At which biaxial strain in the (001) plane does the density of SiC (I-4m2) come to 3.241 g/cm³, within 0.007 g/cm³? Calculations with PBEsol, run in the unnamed code, are used to answer this. The available settings are limited to -2, -1, 0, +1 and +2 %.

First, -1 % is tried, giving 3.201 g/cm³.
So far the result is too low. It is known that stretching a crystal usually lowers its density. The next setting was therefore -2 %, which gave 3.242 g/cm³.
The target is reached within the tolerance, and the search is stopped.